The task is to find the biaxial strain in the (0001) plane at which the band gap of MoSeS (R3m) reaches 0.824 eV, within 0.006 eV. We answer this with rev-vdW-DF2 calculations in VASP 6.6.1. The available settings are -1.5, -0.75, 0, +0.75 and +1.5 %. Nothing in between can be computed.

At 0 %, our first calculation gives 0.766 eV.

The value is below the target, but from a single run we cannot tell the direction. A second run at +0.75 % gives 0.740 eV.

A linear estimate from the last two runs points to about -1.67 %. We take -1.5 %, the closest available setting, and get 0.828 eV.

The result lies within the tolerance, which completes the search.

To keep track of what was done, the runs are summarised here in the order they were made.

| strain (%) | band gap (eV) |
|---|---|
| 0 | 0.766 |
| 0.75 | 0.740 |
| -1.5 | 0.828 |